The aim is to locate the biaxial strain in the (010) plane for which the volume per atom of Co2NiRuSi8 (C2/m) comes to 13.852 Å³ within 0.010 Å³, using revPBE in SIESTA. Only -1, -0.5, 0, +0.5 and +1 % are available as settings for the runs.

At 0 %, the first result is 13.786 Å³. Because stretching a crystal usually gives it more volume, a result that is too low points toward +1 %. Running that setting gives 13.901 Å³. A linear estimate from the last two results points to roughly +0.57 %. Running at +0.5 %, the nearest setting to that, gives 13.847 Å³. That meets the target within the tolerance, so we can stop here.